**Crystals that contain selenium screened for a target minimum direct gap**

We seek, among 14 crystals that contain selenium, a crystal with a minimum direct gap of 0.6 eV. A deviation of 0.1 eV is accepted. Each candidate is calculated separately with r2SCAN+D3(BJ), using VASP. The geometries were not relaxed with the same method. They had been relaxed with PBE+D3(BJ) in advance. Each candidate is listed with its mean atomic mass, which is known beforehand.

| candidate | mean atomic mass (u) |
|---|---|
| Al2Ga5InSe8 (P3m1) | 71.8 |
| Bi4Se5S (Pm) | 126.3 |
| Sn2Se3S (Pm) | 84.4 |
| K4SrSe2F2 (P4/mmm) | 48.9 |
| GaInSe2 (P-3m1) | 85.6 |
| Sb2Se3 (Pnma) | 96.1 |
| La2SeS2 (P-3m1) | 84.2 |
| Sb2As2Te3Se3 (Cm) | 101.3 |
| BiAsTeSe2 (R3m) | 113.9 |
| GaInSe2 (P-6m2) | 85.6 |
| BiSbSe3 (R3m) | 113.5 |
| GeSnSe3S (Pm) | 76.7 |
| Sb2As2Te3Se3 (Pm) | 101.3 |
| Sb2TeSe2 (R-3m) | 105.8 |

We draw on earlier results for crystals that contain selenium. In these, a higher mean atomic mass usually comes with a smaller minimum direct gap. The search is guided accordingly. We begin with La2SeS2. The result is 2.3 eV. Too high. We move to a higher mean atomic mass and select Bi4Se5S, with 126.3 u. There the value is 0.6 eV. The search is complete after two runs. This is the crystal sought.